At which biaxial strain in the (001) plane does AgAuF4 (I4/mcm) have a density of 7.198 g/cm³, within 0.010 g/cm³? Calculations with PBEsol in GPAW provide the answer. It is worth keeping in mind that the runs are limited to a fixed set of settings, namely -2, -1, 0, +1 and +2 %.

We start at 0 % and obtain 7.238 g/cm³.

As stretching a crystal usually lowers its density, and the present value is too high, the search moves towards +1 %. With this setting we obtain 7.172 g/cm³.

No setting meets the tolerance. The target of 7.198 g/cm³ falls between the results for the neighbouring settings 0 % and +1 %, and there is no setting between these two to try. Of the two, +1 % comes closer, giving 7.172 g/cm³. Interpolating linearly, we would expect the target near +0.6 %.